Target: a band gap of 5.228 eV, within 0.300 eV, among 12 crystals that contain aluminium. Each candidate is calculated in turn using DD-r2SCANH in VASP 6.6.1. Each structure had first been relaxed with r2SCAN.

The candidates are listed below with their mean atomic mass, which is already known.

| candidate | structure | mean atomic mass (u) |
|---|---|---|
| Al2O3 | Cmc2_1 | 20.39 |
| AlGa3O6 | R3 | 33.21 |
| LiAlC2O6 | R-3 | 15.39 |
| RbAlC2O6 | R-3 | 23.25 |
| ScAl2GaN4 | P2/m | 28.08 |
| LaLuAl2O6 | P4/mmm | 46.38 |
| AlGaInAs3 | Imm2 | 72.72 |
| ScAlN2 | C2/m | 24.99 |
| AlAgSiTe4 | I-4 | 96.19 |
| AlAuS2 | R-3m | 72.02 |
| AlAuSeS | I2_12_12_1 | 83.75 |
| Sc2AlInN4 | Cmmm | 35.97 |

For crystals that contain aluminium, earlier data link a higher mean atomic mass to a smaller band gap in most cases, and this steers the selection.

First comes LiAlC2O6. Its band gap is 8.989 eV.

Too high, so the search moves to a higher mean atomic mass and takes LaLuAl2O6, with 46.38 u. The result is 5.421 eV.

That matches the target of 5.228 eV within the tolerance, so this is the crystal looked for, found after two runs.